Calculations with PET-OMat-S in UPET, one candidate at a time, look for a transverse speed of sound of 2.289 km/s within 0.100 km/s among 8 crystals that contain zirconium.

Each candidate's volume per atom is already known from earlier calculations:

\begin{tabular}{lrr}
\hline
candidate & structure & volume per atom (Å³) \\
\hline
ZrTi3Si4 & Pm & 15.70 \\
ZrMoSi & Fmmm & 16.55 \\
ZrTi2NbB8 & Cmmm & 9.21 \\
Zr4Si3Ge & P2/m & 18.64 \\
ZrNbNi2Si4 & Pmmm & 14.36 \\
ZrTi2CN2 & P3m1 & 10.72 \\
ZrNb2CN2 & I4/mmm & 11.65 \\
ZrFePd & Imma & 16.26 \\
\hline
\end{tabular}

In earlier results for crystals that contain zirconium, volumes per atom and transverse speeds of sound mostly move in opposite directions: a larger volume per atom usually means a lower transverse speed of sound. This guides the choice.

The first candidate, ZrNb2CN2, gives 4.357 km/s. The result is too high, which points to a larger volume per atom. The next candidate is therefore ZrMoSi, with a volume per atom of 16.55 Å³, and it gives 3.659 km/s. The value is above the target, so the next candidate has a larger volume per atom. This is Zr4Si3Ge (18.64 Å³), which gives 2.286 km/s. Close enough to 2.289 km/s, so this is the crystal sought.